Among 11 niobium-doped crystals, we look for one whose maximum gap near the Fermi level comes to 3.7 eV, with a tolerance of 0.1 eV. We compute the maximum gap near the Fermi level candidate by candidate, using r2SCAN in the unnamed plane-wave code. The following table shows the distance to the site's neighbours of the candidates, which earlier calculations provide.

| candidate | crystal structure | defect | mean distance to neighbours (Å) |
|---|---|---|---|
| InSb | zinc blende | Nb-doped, cell of 32 atoms | 2.7650 |
| Hf3TiO8 | P-43m | Nb-doped, cell of 48 atoms | 1.9705 |
| LaTa2AgO7 | I-4m2 | Nb-doped, cell of 44 atoms | 2.0100 |
| PbTe | rock salt | Nb-doped, cell of 32 atoms | 3.0465 |
| Cu2WP2Cl2 | – | Nb-doped, sheet, cell of 28 atoms | 2.3405 |
| InP | wurtzite | Nb-doped, cell of 36 atoms | 2.4807 |
| AlAs | zinc blende | Nb-doped, cell of 54 atoms | 2.5498 |
| LaTaO4 | Cmc2_1 | Nb-doped, cell of 24 atoms | 1.9919 |
| Ni2SiO4 | spinel | Nb-doped, cell of 28 atoms | 1.8884 |
| Ba2SnO4 | I4/mmm | Nb-doped, cell of 35 atoms | 2.0685 |
| LiTaO3 | R3c | Nb-doped, cell of 40 atoms | 2.1885 |

Earlier results show a trend for niobium-doped crystals. When their distance to the site's neighbours is larger, their maximum gap near the Fermi level is mostly smaller, so I let this guide the choice.

We start with Nb-doped Ba2SnO4, whose maximum gap near the Fermi level comes out at 3.4 eV. To raise the result, we look for a crystal with a smaller distance to the site's neighbours. Nb-doped LaTaO4, at 1.9919 Å, gives 3.7 eV. That is close enough to 3.7 eV, and the search ends with this crystal.